The task was to find a crystal with a band gap of 0.602 eV, within 0.030 eV, among 8 crystals of space group Imm2 that contain selenium. Calculations used LDA in GPAW 26.7.0, one crystal after another. We did not relax the structures here. That had been done earlier with PBE.

The mean atomic mass did not need calculating. It was known for all candidates, as follows.

```
candidate	mean atomic mass (u)
Sc2GeSe3S	61.6
Hg3Te2Se	156.0
Na2Bi2SeO3	73.9
Zn5Te2SeS2	72.5
Zn3Te2Se	88.4
Cd3Te2Se	111.9
CdHg4Se4S	126.3
Zn4CdSe4S	72.2
```

We relied on a trend seen in crystals of space group Imm2 that contain selenium. Where the mean atomic mass was higher, the band gap was mostly smaller. The next candidate was picked on that basis.

A first calculation on Na2Bi2SeO3 gave a band gap of 1.504 eV. Above the target. A crystal with a higher mean atomic mass was needed. We took Cd3Te2Se (111.9 u), which gave 0.189 eV. This was too low. We picked Zn3Te2Se, with a lower mean atomic mass of 88.4 u. The result was 0.699 eV. The target window for mean atomic mass was set at 88.4 u to 111.9 u. It followed from the earlier results and the rule that guided the search. No candidate left untried had a mean atomic mass inside it. The nearest value was Zn3Te2Se's, 0.699 eV. The search ended there.